The question here: at what strain along [0001] under uniaxial stress does the volume per atom of Ti (hcp) reach 16.30 Å³, within 0.01 Å³? We answer it with LDA calculations in CP2K. Only the settings 0, +0.75, +1.5 and +2.25 % can actually be computed here.

Our first calculation is at +0.75 %, and it gives 16.22 Å³.
We are too low at the moment. Recall that stretching a crystal usually gives it more volume. Following that, we try +1.5 % next, which gives 16.26 Å³.
Going by a straight line through the two latest runs, the target sits at about +2.25 %. We run at +2.25 % and obtain 16.30 Å³.
This lands close enough to 16.30 Å³, and we stop.